# Locating a crystal of a given density of states near the Fermi level among films that contain copper

Among 14 films that contain copper, we look for a density of states near the Fermi level of 0.506 states/eV per atom, within 0.020 states/eV per atom, and run PBEsol in VASP on one candidate at a time.

The table below lists the mean nearest-neighbour distance of every candidate from earlier calculations.

| candidate | crystal structure | film | mean nearest-neighbour distance (Å) |
|---|---|---|---|
| CuPt2W(110) | P4/mmm | 3.9 Å | 2.602 |
| MgCu2O3(100) | Pmmn | 6.0 Å | 1.879 |
| NiCu2Sn(100) | Pmn2_1 | 6.4 Å | 2.566 |
| AlCu2Ir(110) | – | 8 Å, Ir at the surface | 2.509 |
| Al4CuRh(100) | I422 | 6.0 Å | 2.462 |
| CuAuTe(010) | Cmcm | 4.4 Å | 2.542 |
| FeCu(110) | P4/mmm | 5.2 Å | 2.437 |
| Cu2AgAuSn2(100) | I4mm | 4.1 Å | 2.566 |
| ScCu2IN2(11-20) | P-6m2 | 4.8 Å | 2.037 |
| Al3Cu2(0001) | – | 10 Å, Al at the surface | 2.487 |
| CoCuSn2(10-10) | P-3m1 | 10.3 Å | 2.519 |
| CuBi(10-10) | NiAs type | 7.5 Å | 2.609 |
| BaCuO2(001) | Cmcm | 6.0 Å | 2.046 |
| CuAg2Sb(010) | Pmn2_1 | 10.3 Å | 2.738 |

Earlier results for films that contain copper show that those with a larger mean nearest-neighbour distance mostly have a lower density of states near the Fermi level. This guides the choice of candidates.

1. Our first calculation, on FeCu(110), returns 1.092 states/eV per atom.
2. The result exceeds the target. We therefore pick CuAg2Sb(010), whose mean nearest-neighbour distance is larger at 2.738 Å, and obtain 0.295 states/eV per atom.
3. A linear estimate from the last two results suggests a mean nearest-neighbour distance of about 2.658 Å. Among those left, CuBi(10-10) is nearest, at 2.609 Å. Its result is 0.306 states/eV per atom.
4. The result falls short of the target. We therefore pick Al4CuRh(100), whose mean nearest-neighbour distance is smaller at 2.462 Å, and obtain 0.631 states/eV per atom.
5. From a linear estimate, the target lies at a mean nearest-neighbour distance of about 2.519 Å. Among the candidates left, CoCuSn2(10-10) is closest with 2.519 Å, giving 0.729 states/eV per atom.
6. CoCuSn2(10-10) breaks the rule of thumb, since its result moves away from the target. Other factors besides the mean nearest-neighbour distance matter, so the search continues. Since the value lies above the target, we choose a larger mean nearest-neighbour distance and calculate NiCu2Sn(100) (2.566 Å), which gives 0.519 states/eV per atom.

The search therefore ends with this crystal after six runs.